We sought the biaxial strain in the (001) plane at which the density of YPd3Ge (P4mm) reaches 8.89 g/cm³ within 0.01 g/cm³, using PBEsol calculations in VASP. Calculations are available only at the following settings: 0, +1, +2 and +3 %.

At 0 %, the calculation gives 8.98 g/cm³. It is known that stretching a crystal usually lowers its density. As the value so far was too high, the search moved to +2 %, where the result was 8.82 g/cm³. Drawing a straight line through the two most recent runs gives an estimate of about +1.1 %. The nearest setting available is +1 %, which yields 8.89 g/cm³. The tolerance is thus satisfied, and the search terminates after three runs.